Which of 10 crystals with the Heusler structure has a minimum optical phonon frequency of 197.4 cm⁻¹, within 4.0 cm⁻¹? The minimum optical phonon frequency is calculated for one candidate at a time with PBE in the unnamed code. The table below lists the mean atomic masses of the candidates, which are already known.

```
candidate,mean atomic mass (u)
TiCo2Hg,91.58
TiCr2Mo,61.95
ZnIn2Ag,100.72
TaZn2Ru,103.19
MnAg2Sn,97.35
GdLuIn2,140.47
Ni2WSb,105.75
MnNi2Sn,72.76
ZnNi2Ge,63.85
Ni2PdSn,85.63
```

Among crystals with the Heusler structure, a higher mean atomic mass has in earlier results mostly gone together with a lower minimum optical phonon frequency. The search draws on this tendency.

The search starts with GdLuIn2. The result is 93.5 cm⁻¹. Since the value is too low, the next candidate should have a lower mean atomic mass. For MnAg2Sn (97.35 u), the result is 95.1 cm⁻¹. The value lies below the target. A lower mean atomic mass is called for, and TiCr2Mo, at 61.95 u, gives 233.4 cm⁻¹. A straight line through the last two results puts the target at a mean atomic mass of about 71.16 u. Among the remaining candidates, MnNi2Sn comes nearest with 72.76 u, and it gives 129.6 cm⁻¹. A linear estimate gives a mean atomic mass of about 65.70 u for the target. Of the candidates left, ZnNi2Ge lies closest, at 63.85 u. It gives 134.8 cm⁻¹. The search ends without a match. On the results so far and the rule that guided the search, the wanted crystal should have a mean atomic mass between 61.95 u and 63.85 u. None of the untried candidates lies in that range. The closest result was that of TiCr2Mo, at 233.4 cm⁻¹.